Which share of Si replaced by Sn brings the mean nearest-neighbour distance of TiSi3O8 (P3m1) to a set value

At which share of Si replaced by Sn does TiSi3O8 (P3m1) have a mean nearest-neighbour distance of 1.743 Å, within 0.010 Å? To find out, we run PBEsol calculations in VASP at several settings. Here the available settings are 0, 33.3, 66.7 and 100 %, and results exist for no others.

A first calculation at 33.3 % yields 1.656 Å. The result falls short of the target, and one run cannot tell us which way to go. A second run at 0 % gives 1.630 Å. The last step went the wrong way, so the next run is at 66.7 %, on the other side. It gives 1.739 Å. Since this lies within the tolerance of the target value, we stop here, having made three runs in total.

The table below lists every run described above, in the order in which it was carried out.

```
share replaced (%)  mean nearest-neighbour distance (Å)
33.3                                              1.656
0                                                 1.630
66.7                                              1.739
```